For CuSiO3 (Pmn2_1), the pressure is to be found at which the change in volume per atom comes to -1.35 % ± 0.20 %. Each setting is calculated with r2SCAN+D4 in the unnamed plane-wave code. The possible settings for a run are limited to 0.5, 1, 1.5 and 2 GPa, so the answer has to be found among these values.

Starting at 1.5 GPa, the result is -3.75 %.

This is too low. One run does not show which way to move, so a second run is made at 2 GPa. It gives -4.77 %.

A straight line through the last two runs reaches the target at about 0.32 GPa. The nearest available setting is 0.5 GPa, which gives -1.38 %.

The deviation from the target is now within the tolerance. The search therefore ends after three runs.